**Which biaxial strain in the (0001) plane brings KScO2 (R-3m) to the wanted in-plane stress?**

This report tracks a search: we vary the biaxial strain in the (0001) plane for KScO2 (R-3m) until its in-plane stress reaches −4.6 GPa within 0.4 GPa, calculating with PBE in VASP. We restrict the search to -1.6, -0.8, +0.8 and +1.6 %, since the setup allows runs at these settings only.

At −0.8 %, the first calculation yields −2.1 GPa.

The current value is too high, and more stretching needs more tensile stress. The next run therefore uses −1.6 % and returns −4.4 GPa. This falls within the tolerance, which completes the search in two runs.